The task is to find the biaxial strain in the (001) plane at which AlGaIn2O6 (Cm) has a band gap of 1.463 eV, within 0.004 eV, using PBE+D3(BJ) calculations in CP2K. The structures themselves come from an earlier relaxation with PBEsol. Runs are possible at -2, -1, 0, +1 and +2 %, and at no other settings.

A first calculation is made at -1 %. It returns 1.498 eV. This lies above the target. A second run at +1 % is needed to find the direction, and it gives 1.453 eV. The runs at -1 % and +1 % enclose the target, so the search moves to 0 %, between them, where the value is 1.475 eV. The search ends without a match. The settings 0 % and +1 % are neighbours, and the target of 1.463 eV lies between their results, yet neither comes within the tolerance. The closer of the two is +1 %, with 1.453 eV, and a straight line between the two results reaches the target at about +0.5 %.